Finding the pressure that gives H4CSN2 (Pnma) its wanted lattice parameter c

At which pressure does the lattice parameter c of H4CSN2 (Pnma) reach 5.2228 Å, within 0.0090 Å? Calculations with r2SCAN+D4 in the unnamed plane-wave code answer this. Only the settings 0, 2, 4, 6 and 8 GPa are available for a run, and the search stays within them.

The search begins at 0 GPa, which gives 5.3807 Å. The current result is too high. Since pressure usually shortens the lattice parameters, the next run moves to 2 GPa, which gives 5.2862 Å. A linear estimate from the last two runs puts the target near 3.3 GPa. We run the nearest available setting, 4 GPa, and obtain 5.2572 Å. Drawing a straight line through the last two results, we expect the target at about 6.4 GPa. The closest setting we can use is 6 GPa, which yields 5.2271 Å. With this value inside the tolerance, no further run is needed.